Among 11 crystals that contain lanthanum, we look for one with a formation energy of -0.8920 eV/atom, to within 0.0800 eV/atom. Candidates are calculated one after another with SevenNet-l3i5 in SevenNet 0.13.0. Previous calculations supply the mean nearest-neighbour distance for all candidates. They are collected in the following table.

\begin{tabular}{lr}
\hline
candidate & mean nearest-neighbour distance (Å) \\
\hline
La2ScAlO6 (P4/mbm) & 2.069 \\
LaSiGe (I-4m2) & 2.704 \\
LaZn (CsCl type) & 3.256 \\
LaPt2B (P6\_222) & 2.377 \\
La2HS2F (P-6m2) & 2.604 \\
RbLaSn2S6 (P4/mmm) & 2.727 \\
La2YH6F3 (R-3m) & 2.253 \\
LaTi2SbO6 (Cm) & 2.033 \\
LaCu2Ge2 (I4/mmm) & 2.633 \\
LaTaS2O2 (R-3m) & 2.440 \\
KLaRu2O6 (Imm2) & 2.100 \\
\hline
\end{tabular}

The choice of candidate rests on a trend from earlier results for crystals that contain lanthanum. Those with a larger mean nearest-neighbour distance mostly show a higher formation energy. First comes LaTi2SbO6, whose formation energy is -2.6052 eV/atom. The result is too low. With a larger mean nearest-neighbour distance of 2.727 Å, RbLaSn2S6 is next and gives -0.8672 eV/atom. Its value matches the target of -0.8920 eV/atom within the tolerance, so this is the crystal we were looking for.